Among 13 crystals of space group I-42d, which one has a band gap of 3.8 eV (within 0.1 eV)? We compute candidates singly with HSE06@PBE in GPAW. The calculations start from structures already relaxed with PBE. The candidates and their known mean atomic masses:

```json
[
  {"candidate": "ZrSi2N4", "mean atomic mass (u)": 29.06},
  {"candidate": "AlAgSe2", "mean atomic mass (u)": 73.20},
  {"candidate": "InAlN2", "mean atomic mass (u)": 42.45},
  {"candidate": "KInSe2", "mean atomic mass (u)": 77.97},
  {"candidate": "SiGe2Sn", "mean atomic mass (u)": 73.01},
  {"candidate": "RbPH2O4", "mean atomic mass (u)": 22.81},
  {"candidate": "SiSnC2", "mean atomic mass (u)": 42.70},
  {"candidate": "CdBi2S4", "mean atomic mass (u)": 94.09},
  {"candidate": "SnSe2", "mean atomic mass (u)": 92.22},
  {"candidate": "GaInN2", "mean atomic mass (u)": 53.14},
  {"candidate": "LiGaS2", "mean atomic mass (u)": 35.20},
  {"candidate": "MgGeP2", "mean atomic mass (u)": 39.72},
  {"candidate": "SnS2", "mean atomic mass (u)": 60.94}
]
```

Earlier results for crystals of space group I-42d show that those with a higher mean atomic mass mostly have a smaller band gap. We use this to guide the choice.

The search begins with SnSe2 and obtains 2.1 eV.

The value lies below the target, so the next candidate has a lower mean atomic mass: AlAgSe2 at 73.20 u, giving 2.1 eV.

Since the value is too low, we choose GaInN2, with a lower mean atomic mass of 53.14 u, and obtain 1.3 eV.

The rule of thumb fails for GaInN2: its result moves away from the target. The mean atomic mass is not all that counts, and the search continues. We need a lower mean atomic mass and take RbPH2O4, with 22.81 u. It returns 7.1 eV.

Fitting a straight line to the last two results places the target at a mean atomic mass of about 40.07 u. MgGeP2, at 39.72 u, is the closest of those left, and its result is 2.1 eV.

A linear estimate from the last two results suggests a mean atomic mass of roughly 33.97 u. The closest remaining candidate is LiGaS2 (35.20 u), which yields 3.8 eV.

With this the target 3.8 eV is reached, and this crystal is our answer. The search uses six runs.